Which of 17 crystals that contain magnesium has an effective electron mass of 0.444 mₑ, within 0.010 mₑ? The effective electron mass is calculated with WC in GPAW 26.7.0, one candidate at a time. The minimum direct gap of each candidate, known from earlier calculations, is listed below.

```
candidate                  minimum direct gap (eV)
MgCl2 (rutile)                               4.574
MgHgTeSe (P3m1)                              0.328
Mg2HgTe2Se (I-4m2)                           0.783
MgAl2S4 (spinel)                             2.460
Ca2MgTe3 (P-3m1)                             2.398
MgCd2S3 (P3m1)                               1.465
MgTiO3 (cubic perovskite)                    2.296
MgCd2Te3 (P3m1)                              1.040
MgZnCdSe3 (P3m1)                             0.949
Mg4PCl5 (P-62m)                              2.774
Ca2MgSe3 (P-3m1)                             2.710
MgCd2F6 (P-3m1)                              3.828
Mg3P2 (P-3m1)                                1.762
MgPbTeSe (P3m1)                              1.342
Mg4PI5 (P-62m)                               1.466
Mg2C (antifluorite)                          1.475
MgZnCdTe3 (P3m1)                             0.952
```

For crystals that contain magnesium, earlier results link a larger minimum direct gap to a larger effective electron mass in most cases. The choice follows this rule.

The first candidate is MgAl2S4, with an effective electron mass of 0.388 mₑ.

The value lies below the target, so Mg4PCl5 is chosen for its larger minimum direct gap, 2.774 eV. It yields 0.325 mₑ.

Mg4PCl5 gives a result further from the target, contrary to the rule of thumb. So more than minimum direct gap matters. Being too low, the value calls for a larger minimum direct gap. For MgCd2F6, with 3.828 eV, the result is 0.450 mₑ.

That is close enough to the target, and this crystal is the one looked for.